Which of 15 crystals that contain tantalum has a longitudinal speed of sound of 4.757 km/s, within 0.100 km/s? Calculations with HSE06 in the unnamed code, one candidate at a time, can find out.

Earlier calculations already give the mean nearest-neighbour distance of each candidate, as the table shows.

| candidate | structure | mean nearest-neighbour distance (Å) |
|---|---|---|
| TaW2Mo | Heusler | 2.759 |
| TaW2Mo3 | P4/mmm | 2.733 |
| TaPd | R-3m | 2.834 |
| TaMo7 | P4/mmm | 2.724 |
| YTaO4 | Cmc2_1 | 1.993 |
| TaV3C4 | Pm-3m | 2.110 |
| Ta3Ir | Pm-3n | 2.643 |
| La2TaN3O | Immm | 2.140 |
| TaWMo2N4 | Amm2 | 2.161 |
| ZrTaC2 | R-3m | 2.259 |
| TaCu2 | P6/mmm | 2.512 |
| HfTaAl4 | F-43m | 2.733 |
| Ba2TaGaO6 | Fm-3m | 2.168 |
| TaNb | R-3m | 2.825 |
| Ta2AlRu3 | P4/mmm | 2.665 |

Among crystals that contain tantalum, a larger mean nearest-neighbour distance has mostly gone together with a lower longitudinal speed of sound in earlier results, and that pattern guides the search.

The first candidate is TaW2Mo, and its longitudinal speed of sound comes out as 5.220 km/s.

Above the target, then. Next in line is TaPd, chosen for its larger mean nearest-neighbour distance of 2.834 Å, and it gives 4.347 km/s.

The last two points suggest, along a straight line, a mean nearest-neighbour distance near 2.799 Å. Among those left, TaNb is closest at 2.825 Å, and its result is 4.822 km/s.

This crystal fits, and the search ends here.